## Ru (fcc): strain normal to the plane as a function of biaxial strain in the (111) plane

This entry seeks the biaxial strain in the (111) plane at which Ru (fcc) has a strain normal to the plane of 0.530 %. A deviation of 0.050 % is accepted. The runs use PBEsol in Quantum ESPRESSO. Each run must use one of the settings -1, -0.5, +0.5 and +1 %.

The search starts at -0.5 %. The value there is 0.264 %.

The result up to now is too low. The relevant fact is that a crystal that is stretched in a plane usually gets thinner across it. This points toward -1 %. At -1 % the value is 0.532 %.

The result matches the target of 0.530 % within the tolerance. The search stops after two runs.